This search determines the shear strain between [1-100] and [0001] that brings the mean nearest-neighbour distance of Li3In2 (R-3m) to 2.8708 Å (tolerance 0.0004 Å). Each run is a PBE calculation in SIESTA. Runs are available only at 0, +1.5, +3 and +4.5 %.

At 0 %, the starting point, the result is 2.8723 Å. With the first run at an end of the range and its result too high, the remaining candidates lie on one side. +3 % is run next and gives 2.8683 Å. A linear estimate from the last two runs puts the target near +1.1 %. The closest setting available is +1.5 %, and it yields 2.8707 Å. This is within the tolerance, and the search ends.